Which of these 10 crystals of space group I4/mmm has a maximum atomic spin moment of 6.63 μB, within 0.20 μB? The maximum atomic spin moment is calculated for one candidate at a time with PBE+U in VASP 6.6.1.

We have the volume per atom for all candidates from earlier calculations. They are listed here.

```
candidate,volume per atom (Å³)
NaCr2IO6,12.6
Ba2SrCo2O6,15.1
Gd2Ti2Te2O5,19.0
SrCo6O8,14.1
GdTi4Cu8,15.0
Ba2SrMn2O7,13.8
Ba2Tl2FeO6,16.7
Sr5Co2RuO10,14.0
Ca2TiCrO6,11.4
GdMn4Zn8,15.8
```

For crystals of space group I4/mmm, the volume per atom and the maximum atomic spin moment have mostly risen together in earlier results. So we pick candidates with that in mind.

The first candidate is Sr5Co2RuO10. Its maximum atomic spin moment comes out at 2.33 μB. That is too low, so next is a crystal with a larger volume per atom. This is Gd2Ti2Te2O5, at 19.0 Å³, and it gives 6.86 μB. The last result sits above the target. Next comes Ba2Tl2FeO6, with its smaller volume per atom of 16.7 Å³, and it gives 3.66 μB. The search stops here without a match. Going by the results so far and the rule behind the search, the crystal we want should have a volume per atom between 16.7 Å³ and 19.0 Å³, but none of the untried candidates falls in that range. The closest result was for Gd2Ti2Te2O5, at 6.86 μB.